### Search for the biaxial strain in the plane normal to [001] that gives TiB2 (P6/mmm) the wanted volume per atom

At which biaxial strain in the plane normal to [001] does the volume per atom of TiB2 (P6/mmm) reach 8.98 Å³, within 0.06 Å³? This was determined with PBEsol calculations in the unnamed code. Runs are restricted to -4.37, -4.21, -0.51, 0, +0.22, +2.11, +2.59, +2.84 and +4.37 %.

A value of 8.37 Å³ is obtained in the first run, at 0 %. The value obtained so far is too low. Since stretching a crystal usually gives it more volume, the next run uses +2.59 %, which gives 8.71 Å³. The linear estimate based on the last two runs is about +4.65 %. Running at the nearest available setting, +4.37 %, yields 8.95 Å³. That is close enough to 8.98 Å³, and the search concludes after three runs.